Task: find the pressure at which the minimum direct gap of BaHf2PbO6 (P4/mmm) reaches 3.67 eV, within 0.01 eV. Calculations use PBEsol in SIESTA. The search is confined to 0, 2.5, 5 and 7.5 GPa, since runs are possible at these settings only.

A first run at 0 GPa gives a value of 3.48 eV. With 2.5 GPa, the next run gives 3.54 eV. This follows from the first run, which used the outermost setting and returned a value that was too low, so only one side of the range was left to search.

A straight line through the last two runs reaches the target at about 7.9 GPa. The nearest available setting, 7.5 GPa, gives 3.66 eV. This agrees with the target within tolerance, which ends the search.